# Selection of a crystal from crystals that contain tungsten by its formation energy

This search covers 11 crystals that contain tungsten. It looks for a formation energy of -2.6514 eV/atom, within 0.1000 eV/atom. Each run is a PBE calculation in CP2K for a single candidate.

The mean atomic mass is available for all candidates. The table shows it.

```
candidate  structure  mean atomic mass (u)
Hf3WO8          Cmmm                    71
WMoN2       P6_3/mmc                    77
W3MoSe12      P4/mmm                   100
TiTaW2Si4       Pmm2                    89
TaWCN           P3m1                    98
TiTaWC3         P3m1                    75
TaW        CsCl type                   182
W2TeO9          Cmmm                    53
WSe3       ReO3 type                   105
HfW3Si3Ge         Pm                   111
VW3Si5          Imm2                    83
```

The choice of candidates relies on earlier results for crystals that contain tungsten. There, the formation energy mostly rises with the mean atomic mass. Those with a higher mean atomic mass mostly have a higher formation energy. Run 1: TiTaW2Si4. Result: -0.1908 eV/atom. The last result is too high. A crystal with a lower mean atomic mass is next. This is Hf3WO8, with a mean atomic mass of 71 u. It gives -3.0520 eV/atom. The target should lie near a mean atomic mass of 74 u, by a straight line through the last two results. TiTaWC3 has 75 u, the nearest value left. The calculation gives -0.5596 eV/atom. After three runs, the search is closed without a result. By the guiding rule and the values obtained, the wanted crystal should have a mean atomic mass between 71 u and 75 u. No remaining candidate has a mean atomic mass in that range. The nearest value came from Hf3WO8, at -3.0520 eV/atom.